A search among crystals that contain nitrogen for a chosen shear modulus

Which of 11 crystals that contain nitrogen has a shear modulus of 83 GPa, within 4 GPa? To find out, the shear modulus is calculated with PET-OMat-S in UPET 0.3.1 for one candidate at a time.

The table below lists the formation energy of each candidate, as known from earlier calculations.

```
candidate	structure	formation energy (eV/atom)
CdSnSbN	P3m1	0.353
Al2GaPN2	P2_1	-0.800
TaMoN2	P-6	-0.811
Zr2Hf2TiN5	Immm	-1.784
ScAl5N6	P-4m2	-1.437
ZrNb2CN2	Imm2	-1.085
Mn9Cu3CN2	P-3m1	-0.108
YIn3N4	Cmmm	-0.261
TaNbVN3	P3	-1.072
Al2GaN3	I-4m2	-1.133
Na2TaNbN4	C2/m	-0.868
```

Earlier results for crystals that contain nitrogen show that those with a higher formation energy mostly have a lower shear modulus. We use this to guide the choice among the candidates.

For Na2TaNbN4, the first candidate, the calculation yields 90 GPa. Since the value is too high, we choose Al2GaPN2, which has a higher formation energy of -0.800 eV/atom. The calculation yields 84 GPa. The result agrees with the target within the tolerance, so the search ends with this crystal.